## Choosing the biaxial strain in the (001) plane at which NaNiO2 (P2_1/c) attains a required density

At which biaxial strain in the (001) plane does the density of NaNiO2 (P2_1/c) reach 4.523 g/cm³, to within 0.010 g/cm³? Calculations with PET-OMat-S in UPET 0.3.1 are used to find out. Only the settings 0, +1, +2 and +3 % are available for calculation.

The first run, at +1 %, gives 4.559 g/cm³. So far the result is too high. Given that stretching a crystal usually lowers its density, the setting on the side indicated is +3 %, and it yields 4.438 g/cm³. From the last two runs, a linear estimate places the target near +1.6 %. The run at +2 %, the nearest available, yields 4.497 g/cm³. The search ends without a setting that fits. Between +1 % and +2 %, which sit next to each other among the available settings, the results bracket 4.523 g/cm³ but both miss the tolerance. The nearer one is +2 %, giving 4.497 g/cm³, and a straight-line estimate places the target at about +1.6 %.

Below, the runs just described are listed in the order in which they took place.

\begin{tabular}{lr}
\hline
strain (\%) & density (g/cm³) \\
\hline
1 & 4.559 \\
3 & 4.438 \\
2 & 4.497 \\
\hline
\end{tabular}